Runs with rigid-ion Morse in LAMMPS are to find the pressure at which the lattice parameter a of Cu2O (Pn-3m) is 4.2220 Å, within 0.0070 Å. The settings are limited to 0, 4, 8 and 16 GPa.

At 0 GPa the result is 4.2703 Å. The result so far is too high, and pressure usually shortens the lattice parameters. 8 GPa is therefore next and gives 4.1876 Å. A straight line through the last two runs reaches the target near 4.7 GPa. The nearest available setting is 4 GPa, which gives 4.2248 Å. That meets the target of 4.2220 Å within tolerance after three runs. Search complete.